At what biaxial strain in the (001) plane does the mean nearest-neighbour distance of ZnCdO2 (Cm) reach 2.066 Å, to within 0.001 Å? In this example we answer that question with PBE calculations in VASP. You cannot pick any setting you like, though. A run can be carried out at -3, -2, -1 and 0 % only.

Our first calculation is at 0 %. The result is 2.071 Å.

With the value currently too high, we can use the fact that stretching a crystal usually moves its atoms apart. This points us to −2 %, which gives 2.061 Å.

The last two runs define a straight line, which crosses the target near −1.0 %. The closest setting on offer is −1 %. It gives 2.066 Å.

This is near enough to 2.066 Å, so we stop after three runs.